In this exercise, the biaxial strain in the (001) plane is varied until the minimum direct gap of Al5GaAs2P4 (Cm) lies within 0.01 eV of 1.43 eV. The minimum direct gap is calculated with PBEsol in Quantum ESPRESSO 7.5. Keep in mind that calculations are possible at -2, -1, 0, +1 and +2 % only.

At 0 %, the first run gives 1.46 eV. This is too high, and a single run does not show which way to go, so a second run is made at −1 %. It gives 1.49 eV.

A straight line through the last two runs reaches the target at about +1.0 %. The nearest available setting is +1 %, which gives 1.42 eV. The target of 1.43 eV is now met within the tolerance, and the search is complete.

To summarise, the next table shows all of these runs in the order they were performed.

```
strain (%)  minimum direct gap (eV)
0                              1.46
−1                             1.49
1                              1.42
```